# Finding a set density among crystals of space group P4/mmm

Task: among 15 crystals of space group P4/mmm, find one with a density of 8.508 g/cm³, within 0.300 g/cm³. Method: mBEEF. Program: VASP 6.6.1. One candidate per run.

The mean atomic mass is already known for each candidate:

| candidate | mean atomic mass (u) |
|---|---|
| Ti2AlRu3 | 70.99 |
| NbVMo2 | 83.94 |
| Al3NiCu2 | 44.46 |
| SrAl2SnO6 | 35.63 |
| LaYSc2O6 | 41.37 |
| Ta3NbMo4 | 127.44 |
| NbAu3 | 170.95 |
| NbWMo2 | 117.16 |
| TaCo2Ru | 99.97 |
| Ba2TaFeO6 | 60.74 |
| Sr2TaFeO6 | 50.80 |
| Hf3TiN4 | 79.92 |
| BaAl2SnO6 | 40.60 |
| BaTa2PbO6 | 80.24 |
| LaYIn2O6 | 55.35 |

Earlier results for crystals of space group P4/mmm show a trend. Those with a higher mean atomic mass mostly have a higher density. This guides the choice of candidates. The first candidate, NbWMo2, gives 12.291 g/cm³. The last result is too high, so the search moves to a lower mean atomic mass. Hf3TiN4 (79.92 u) gives 12.144 g/cm³. This is too high. The next choice is BaAl2SnO6, whose mean atomic mass is lower, at 40.60 u. It gives 6.332 g/cm³. A straight line through the last two results puts the target at a mean atomic mass of about 55.32 u. Of the candidates left, LaYIn2O6 comes nearest with 55.35 u, and it gives 6.581 g/cm³. Too low. So the next candidate has a higher mean atomic mass. This is Ti2AlRu3, at 70.99 u. Result: 8.493 g/cm³. It matches 8.508 g/cm³ within the tolerance. The search ends with this crystal.